Search among crystals of space group I-42m that contain tellurium for a target band gap

Among 10 crystals of space group I-42m that contain tellurium, one with a band gap of 2.4 eV (tolerance 0.1 eV) is sought. Candidates are calculated one by one using HSE06 in VASP. The geometries were taken from a previous relaxation with r2SCAN. The table below gives the mean atomic mass of every candidate, known in advance.

```
candidate,mean atomic mass (u)
Li2HgSiTe4,94.1
AlNi2AgTe4,95.3
Mg2GaCuTe4,86.5
Cu3SbTe4,102.8
Mg2AlAgTe4,86.7
TiCu2HgTe4,110.7
CdAg2SiTe4,108.3
NaMg2AlTe4,76.1
Zn2AlAgTe4,97.0
CdAu2GeTe4,136.2
```

Earlier results for crystals of space group I-42m that contain tellurium show that those with a higher mean atomic mass mostly have a smaller band gap. This guides the choice of candidates.

Run 1: CdAu2GeTe4, 0.0 eV.

The result is too low. Cu3SbTe4, with a lower mean atomic mass (102.8 u), follows and gives 0.0 eV.

Since the result is below target, NaMg2AlTe4 is chosen for its lower mean atomic mass of 76.1 u. It gives 3.0 eV.

A straight line through the last two results puts the target at a mean atomic mass of about 81.4 u. Of the remaining candidates, Mg2GaCuTe4 (86.5 u) is nearest. It gives 1.9 eV.

Status after four runs: no crystal found. The results and the search rule place the mean atomic mass of the wanted crystal between 76.1 u and 86.5 u, and no remaining candidate has a mean atomic mass there. Closest so far: Mg2GaCuTe4, with 1.9 eV.